Target: a mean nearest-neighbour distance of 1.8177 Å, within 0.0400 Å. Candidates: 14 crystals of three elements. Method: SevenNet-l3i5 in SevenNet, one candidate per run. Below, each candidate appears with its known mean atomic mass.

| candidate | structure | mean atomic mass (u) |
|---|---|---|
| ZrVC2 | P4/nmm | 41.55 |
| Cs2HfCl6 | Fm-3m | 73.00 |
| TaNb3O10 | Cm | 44.26 |
| CdZnS2 | R3m | 60.48 |
| ZrSO | P4/nmm | 46.43 |
| MgSnO3 | R32 | 38.20 |
| Cu2SiO4 | I4_1/amd | 31.31 |
| HfSi3O8 | Immm | 32.56 |
| Si6SnC | P-42m | 37.40 |
| TiSiO4 | P-3m1 | 23.32 |
| HfTiSi2 | Pmn2_1 | 70.63 |
| BaCdSb2 | I4/mmm | 123.31 |
| ScAlSe3 | P6_3/mmc | 61.77 |
| AlFeF5 | Immm | 25.40 |

This trend holds for crystals of three elements in earlier results: a higher mean atomic mass mostly means a larger mean nearest-neighbour distance. It guides the next choice.

1. The first candidate is ScAlSe3. Its mean nearest-neighbour distance comes out at 2.5729 Å.
2. This is too high, so a crystal with a lower mean atomic mass is next: TiSiO4, with 23.32 u. It gives 1.6987 Å.
3. A linear estimate from the last two results points to a mean atomic mass near 28.55 u. The closest remaining candidate is Cu2SiO4 (31.31 u). Its result is 1.7388 Å.
4. A straight line through the last two results puts the target at a mean atomic mass of about 47.03 u. Of the remaining candidates, ZrSO comes nearest, at 46.43 u. It gives 2.3904 Å.
5. By a straight line through the last two points, the target lies near a mean atomic mass of 33.14 u. We take HfSi3O8, with 32.56 u, and obtain 1.8154 Å.

The result is close enough to 1.8177 Å, so this is the crystal looked for.